We search 10 crystals that contain sulfur for an elastic constant C11 of 67.40 GPa. The tolerance is 4.00 GPa. Candidates are calculated one after the other with PBE+D3(BJ) in GPAW. Earlier calculations give the formation energy of each candidate:

```
candidate,formation energy (eV/atom)
Ga4Te2SeS (P3m1),-0.435
ZrHfSeS3 (P3m1),-1.605
ZrHf2Se5S (P3m1),-1.397
HfS2 (P6_3mc),-1.698
SnS2 (Fd-3m),-0.551
Hf3Se5S (P3m1),-1.395
HfMoS4 (P-6m2),-1.171
ZrTiS4 (P-3m1),-1.530
GeS2 (I-42d),-0.434
MoS2 (P6_3/mmc),-1.019
```

The choice follows a trend from earlier results for crystals that contain sulfur: where the formation energy is higher, the elastic constant C11 is mostly lower.

The first candidate is ZrHf2Se5S. Its elastic constant C11 comes out at 122.26 GPa.

Since the value is too high, we try MoS2. Its formation energy of −1.019 eV/atom is higher. The result is 230.91 GPa.

Against expectation, MoS2 moved the result away from the target. Formation energy is only part of the picture. The search continues. Since the value is too high, we try GeS2. Its formation energy of −0.434 eV/atom is higher. The result is 45.22 GPa.

The last two results suggest, by a linear estimate, a formation energy of about −0.504 eV/atom. SnS2 is closest among those left, at −0.551 eV/atom. It yields 68.77 GPa.

It meets the target within the tolerance. The search ends after four runs.